**Control of the electron affinity of Zn4SeS3 (Cm) by thickness of a film with (010) faces**

At which thickness of a film with (010) faces does the electron affinity of Zn4SeS3 (Cm) reach 2.482 eV, within 0.020 eV? We answer this with PBE0@PBE calculations in GPAW 26.7.0. All crystal structures had been relaxed with PBEsol prior to these calculations. The accessible settings are restricted to 3.8, 5.8, 7.7 and 9.6 Å.

We begin at 7.7 Å and obtain 2.804 eV. Since the result is too high and a single run fixes no direction, 3.8 Å is tried next and gives 2.494 eV. This satisfies the tolerance, and the search is complete after two runs.